We look for a minimum direct gap of 1.19 eV, to within 0.03 eV, among 8 crystals that contain tungsten, calculating the candidates one by one with LDA in Quantum ESPRESSO 7.5. All structures used here had first been relaxed with rVV10. The mean atomic mass needs no new calculation. The values for all candidates are these:

| candidate | structure | mean atomic mass (u) |
|---|---|---|
| WMoTe2S2 | P3m1 | 100 |
| ZnWO4 | I4_1/a | 52 |
| WO2 | P6_3/mmc | 72 |
| WTe2 | R3m | 146 |
| ZnWO4 | P2/c | 52 |
| WTeSe | P-3m1 | 130 |
| WS2 | P6_3/mmc | 83 |
| WSe2 | P6_3/mmc | 114 |

To choose the next candidate, we rely on a trend seen in earlier results for crystals that contain tungsten: a higher mean atomic mass mostly comes with a smaller minimum direct gap.

Our first choice is ZnWO4 (I4_1/a). Its minimum direct gap is 2.04 eV.

Too high, so we move to a higher mean atomic mass and try WMoTe2S2 (100 u). Its result is 1.17 eV.

This is the crystal we were looking for, and the search ends here.